## Selecting from lead-doped crystals by substitution energy

We search 8 lead-doped crystals for one with a substitution energy of 4.024 eV to within 0.100 eV. Candidates are calculated one after another using PBE in VASP. For each candidate, the distance to the site's neighbours from earlier calculations is given in the table below.

```
candidate	crystal structure	defect	mean distance to neighbours (Å)
CrNiAs	P-62m	Pb-doped, cell of 27 atoms	2.63
InCuO2	P6_3/mmc	Pb-doped, cell of 32 atoms	2.37
GaN	zinc blende	Pb-doped, cell of 32 atoms	2.25
ScTaMo4	F-43m	Pb-doped, cell of 24 atoms	3.19
SrTiO3	cubic perovskite	Pb-doped, cell of 35 atoms	2.81
LaSbTe	P4/nmm	Pb-doped, cell of 24 atoms	3.35
CaMn2Sb2	P-3m1	Pb-doped, cell of 30 atoms	2.77
MgCu4Sn	F-43m	Pb-doped, cell of 24 atoms	3.01
```

Among lead-doped crystals, a larger distance to the site's neighbours has mostly gone together with a lower substitution energy in earlier results, and the choice of candidates is guided by this.

Starting with Pb-doped InCuO2, we obtain a substitution energy of 1.823 eV.

Because this is too low, the search moves to Pb-doped GaN, a crystal with a smaller distance to the site's neighbours of 2.25 Å. Its result is 4.055 eV.

This crystal matches the target of 4.024 eV within the tolerance and is the one that was looked for.